We have 11 crystals of 5 elements. We want one with a band gap of 2.50 eV, give or take 0.10 eV. Each candidate is calculated in turn with LDA in CP2K 2026.2. Structure relaxation was done separately, with PBEsol. For each candidate, the mean atomic mass is already known:

```
candidate,structure,mean atomic mass (u)
LaYScBiO6,Pm,57.77
In4Cu4Te3SeS4,P1,81.47
Zn8Cd2TeSeS8,Pm,60.55
ScAlGa2In2N6,Cm,43.76
Rb2CdSeSO6,R3m,44.58
La2AlInSiGe,Imm2,86.72
MgAlGa3CdO8,R3m,35.78
LaScTiBiO6,Pm,53.67
AlGa3SbAsP2,Aem2,61.85
In4Cu4TeSe3S4,P1,75.39
YSc3Ga3In2N9,P31m,43.81
```

Earlier results on crystals of 5 elements help here. Where the mean atomic mass is higher, the band gap is mostly smaller. The next candidate is chosen on this basis.

1. First candidate: YSc3Ga3In2N9, with a band gap of 1.76 eV.
2. The last result is too low. So the next candidate has a lower mean atomic mass: MgAlGa3CdO8, at 35.78 u. It gives 2.47 eV.

This is the crystal we wanted. No further candidates are needed.